This search asks which of 10 hafnium vacancies reaches a defect formation energy of 18.6 eV, within 0.6 eV. The defect formation energy is computed for a single candidate at each step, with PBEsol in VASP.

Here is the outward shift of the neighbours of each candidate, as found in earlier calculations.

\begin{tabular}{lrrr}
\hline
candidate & crystal structure & defect & mean outward shift of neighbours (Å) \\
\hline
Hf2CO & R-3m & Hf vacancy, cell of 27 atoms & 0.108 \\
ZrHfC2 & P4/mmm & Hf vacancy, cell of 31 atoms & 0.106 \\
Hf2SiGeO8 & I-4 & Hf vacancy (site 2 of 2), cell of 23 atoms & 0.143 \\
HfTi2N3 & P-3m1 & Hf vacancy, cell of 23 atoms & 0.061 \\
HfO2 & I4\_1/amd & Hf vacancy, cell of 29 atoms & 0.193 \\
ZrHfO4 & P2\_1 & Hf vacancy, cell of 23 atoms & 0.224 \\
Hf3Al2WC2 & P3m1 & Hf vacancy (site 2 of 3), cell of 31 atoms & 0.084 \\
ZrHf3C2N2 & I4/mmm & Hf vacancy (next to 2 C and 4 N), cell of 31 atoms & 0.102 \\
ZrHf2C3 & P-3m1 & Hf vacancy, cell of 23 atoms & 0.093 \\
Zr2Hf2CN3 & Imm2 & Hf vacancy (next to 2 C and 4 N), cell of 31 atoms & 0.092 \\
\hline
\end{tabular}

Earlier results give us a hint for hafnium vacancies. Those whose outward shift of the neighbours is larger mostly have a defect formation energy that is higher, so we pick candidates with that in mind.

Our first calculation is for the Hf vacancy in ZrHfC2, and it gives a defect formation energy of 9.5 eV. That is too low, so the next candidate should have a larger outward shift of the neighbours: the Hf vacancy in HfO2, with 0.193 Å. It gives 18.4 eV. This crystal is the one we were looking for, and the search stops here.